Volume per atom and the pressure of AlN (rock salt)

We search for the volume per atom that brings the pressure of AlN (rock salt) to -1.9 GPa within 0.2 GPa, using PBE0 in VASP 6.6.1. We can run calculations only at 7.612, 8.229, 8.253, 8.266, 8.421, 8.59, 8.604, 8.758 and 8.927 Å³.

The first run, at 7.612 Å³, gives 23.6 GPa. The current result is too high, and a smaller volume means a higher pressure. The search therefore tries 8.253 Å³ next and obtains -2.3 GPa.

The runs at 7.612 Å³ and 8.253 Å³ enclose the target. A run at 8.229 Å³, between the two, yields -1.4 GPa. The search ends without a match. Settings 8.229 Å³ and 8.253 Å³ are neighbours and bracket the target of -1.9 GPa, yet both results fall outside the tolerance. Setting 8.253 Å³ comes closest with -2.3 GPa. Linear interpolation between the two places the target at about 8.242 Å³.